The task was to determine the biaxial strain in the (0001) plane that brings the band gap of Ga3InTe2Se2 (P3m1) to 0.61 eV within 0.02 eV. I used vdW-DF-cx in SIESTA for this. As it stands, we can compute results at -2.4, -1.6, -0.8 and 0 % and at no other settings.

The first run, at −2.4 %, gave 0.68 eV. With the extreme setting of the first run giving too high a result, every remaining candidate lay on a single side of it. Of these, −1.6 % was tried next, and the calculation returned 0.61 eV. As this is within the tolerance, no further runs were needed. The search took two runs in total.